Finding the share of Ge replaced by Si that gives GeSn (Imm2) the wanted formation energy

At which share of Ge replaced by Si does the formation energy of GeSn (Imm2) reach 0.0945 eV/atom, within 0.0050 eV/atom? Calculations with PET-OMat-S in UPET 0.3.1 are used to find out. Results can be obtained at 0, 25, 50, 75 and 100 %, but not at intermediate settings.

At 100 %, the starting point, the result is 0.1432 eV/atom. A value too high at the extreme setting leaves settings on one side only. Of these, 75 % comes next. Its result is 0.1216 eV/atom. A straight line through the last two runs reaches the target at about 44 %. The nearest available setting is 50 %, which gives 0.0963 eV/atom. The search ends here, after three runs. The result is within the tolerance.